# Reaching a target mean nearest-neighbour distance in Li2TaNbO6 (R3) by varying the biaxial strain in the (0001) plane

To find the biaxial strain in the (0001) plane at which Li2TaNbO6 (R3) has a mean nearest-neighbour distance of 1.9514 Å, within 0.0010 Å, a series of PBEsol calculations was run in Quantum ESPRESSO. Only the settings 0, +0.8, +1.6 and +2.4 % were available for the runs.

Starting from +0.8 %, the first result is 1.9372 Å. At this point the result is too low. It is known that stretching a crystal usually moves its atoms apart. This points the search toward +2.4 %, where the value is 1.9514 Å. With 1.9514 Å at +2.4 %, the target of 1.9514 Å is met. The search took two runs.